Which pressure gives K3Sb (P6_3/mmc) the wanted maximum zone-centre phonon frequency without LO shift

The target was a maximum zone-centre phonon frequency without LO shift of 179.65 cm⁻¹ for K3Sb (P6_3/mmc), within 2.00 cm⁻¹, reached by varying the pressure. The calculations used r2SCAN in VASP. Runs were possible only at 0, 1.5, 3 and 4.5 GPa.

The first run, at 0 GPa, gave 134.63 cm⁻¹. Since the opening run sat at the edge of the available settings and came out too low, only one direction was left to search. 3 GPa followed and returned 166.68 cm⁻¹. A linear estimate from the last two runs put the target near 4.2 GPa. The run at 4.5 GPa, the closest setting available, gave 179.03 cm⁻¹. This was close enough to 179.65 cm⁻¹ to end the search. In total it took three runs.